# Screening of crystals that contain tungsten for a target phonon-limited resistivity at 300 K

Among 12 crystals that contain tungsten, a crystal with a phonon-limited resistivity at 300 K of 14.03 μΩ cm, within 0.80 μΩ cm, is sought. Candidates are calculated one after the other with PBEsol in the unnamed code.

Earlier calculations provide the Drude plasma energy of every candidate, as shown below.

```
candidate  structure  Drude plasma energy (eV)
Al5W             R32                     4.306
W3Mo2           R-3m                     7.929
AlCuWMo        F-43m                     5.434
VWN2            Imm2                     5.221
WMoSi4          Cmmm                     2.604
NiW2B2          Immm                     3.476
TiWGe           I4mm                     3.345
W2Si3Ge         P4mm                     2.772
TaWSi2Ge2       Amm2                     4.369
VWSi2Ge2        Amm2                     3.731
TaWMo2          P2/m                     7.017
TaNbW2       Heusler                     8.206
```

Among crystals that contain tungsten, a higher Drude plasma energy has mostly been found together with a lower phonon-limited resistivity at 300 K in earlier results. The choice of the next candidate is guided by this.

A first calculation was made for TaWMo2, giving 4.04 μΩ cm. The value is too low. The search moves to a lower Drude plasma energy. For VWN2, with 5.221 eV, the result is 13.15 μΩ cm. Since the result was too low, TaWSi2Ge2 was chosen next for its lower Drude plasma energy of 4.369 eV. A value of 13.67 μΩ cm was obtained. Since this crystal meets the target, it is taken as the result of the search, which required three runs.